# Looking through crystals that contain lead for a suitable formation energy

The task is to find which of 12 crystals that contain lead comes to a formation energy of -0.95 eV/atom, allowing 0.09 eV/atom. The candidates are calculated with PBEsol in VASP 6.6.1, one at a time.

From previous calculations, the volume per atom is known for all of the candidates. These values are collected in the table.

\begin{tabular}{lrr}
\hline
candidate & structure & volume per atom (Å³) \\
\hline
BaHgPb & C2/m & 31.909 \\
Mn2PbTe2Se & Imm2 & 32.519 \\
HgPbO3 & Cmcm & 14.191 \\
MgCd2Pb & P6\_3/mmc & 26.069 \\
HfSnPb2O6 & P4/mmm & 13.695 \\
Si7Ge3Pb2 & Cm & 23.064 \\
HgPdPb2O4 & P4/mmm & 17.672 \\
SrHf2PbO6 & P4/nbm & 13.544 \\
LiInPb2O6 & Pmm2 & 15.013 \\
Zr2CdPbS6 & Pmm2 & 25.608 \\
Sn3PbTeSe2S & Pmmm & 27.201 \\
PbSeO4 & C2/c & 15.572 \\
\hline
\end{tabular}

The choice of candidates was guided by a trend seen in earlier results for crystals that contain lead: those with a larger volume per atom mostly have a higher formation energy.

1. Starting with LiInPb2O6, the formation energy comes out as -1.10 eV/atom.
2. Since the result is below the target, a crystal with a larger volume per atom is chosen next. This is PbSeO4, whose volume per atom is 15.572 Å³, and it gives -0.93 eV/atom.

This result is close enough to the target of -0.95 eV/atom, so the search ends with this crystal after two runs.